ZnGeN2 (Pna2_1): solving for the biaxial strain in the (001) plane at a wanted density

For ZnGeN2 (Pna2_1), I searched for the biaxial strain in the (001) plane that gives a density of 5.93 g/cm³ within 0.01 g/cm³, using CHGNet 0.3.0+D3(BJ) in the chgnet package. Only -2.4, -1.2, 0, +1.2 and +2.4 % can be run, and nothing in between.

I began at 0 % and got 6.04 g/cm³.

The last value is too high, and stretching a crystal usually lowers its density. The next setting is therefore +2.4 %, with a result of 5.90 g/cm³.

Since 0 % and +2.4 % bracket the target, I ran +1.2 % in between. Result: 5.97 g/cm³.

Neither +1.2 % nor +2.4 % gets within the tolerance, although the two are neighbours and their results enclose 5.93 g/cm³. Closest: +2.4 % (5.90 g/cm³). If the value varied linearly between them, the target would be reached at about +1.9 %.